Among 10 crystals that contain aluminium, one with a density of 5.39 g/cm³, within 0.10 g/cm³, was sought. The density was calculated for one candidate at a time with UPET at the PET-OMAD-S level. For all candidates, the mean atomic mass was known beforehand. The values are given below.

```
candidate           mean atomic mass (u)
Al3Au (Fm-3m)                       69.5
Al3GaInSb5 (Cm)                     87.4
Al5AsP4 (Imm2)                      33.4
Al2GaInP4 (P-42m)                   45.3
Al2CdS4 (spinel)                    42.1
Al2GaSb3 (Imm2)                     81.5
Sc6Al3GaN10 (Amm2)                  28.0
Al3NiCu2 (P4/mmm)                   44.5
Al2B2SbN3 (Amm2)                    29.9
AlSb (I-4m2)                        74.4
```

Since, for crystals that contain aluminium, a higher mean atomic mass has mostly been accompanied by a higher density in earlier results, candidates are chosen with this in view.

1. For Sc6Al3GaN10, calculated first, the result was 4.53 g/cm³.
2. Since the last result was too low, a candidate with a higher mean atomic mass was taken. For Al2CdS4 (42.1 u), 3.64 g/cm³ was obtained.
3. Against expectation, the value for Al2CdS4 lies further from the target. Evidently the mean atomic mass does not determine the outcome alone. The search was continued. A result below the target was obtained, so AlSb was selected, having a higher mean atomic mass of 74.4 u. The calculation gave 5.45 g/cm³.

The target of 5.39 g/cm³ is thus met within the tolerance, and the search is concluded after three runs.